To find a crystal with a lattice parameter a of 3.0807 Å, within 0.0080 Å, candidates from a set of 9 crystals of the CsCl type are calculated one by one. The calculations use optB88-vdW in SIESTA. The following table shows the mean atomic mass of all candidates, known in advance.

| candidate | mean atomic mass (u) |
|---|---|
| TiPd | 77 |
| TiNi | 53 |
| LaCd | 126 |
| VW | 117 |
| TiPt | 121 |
| MgCu | 44 |
| HfZn | 122 |
| TiRu | 74 |
| NiSn | 89 |

Earlier results for crystals of the CsCl type show that those with a higher mean atomic mass mostly have a larger lattice parameter a. This guides the choice of candidates.

TiPd is calculated first, with a result of 3.1677 Å.

That is above the target. The next candidate therefore has a lower mean atomic mass: TiRu, at 74 u, which gives 3.0838 Å.

With this result the search is complete. It took two runs in total.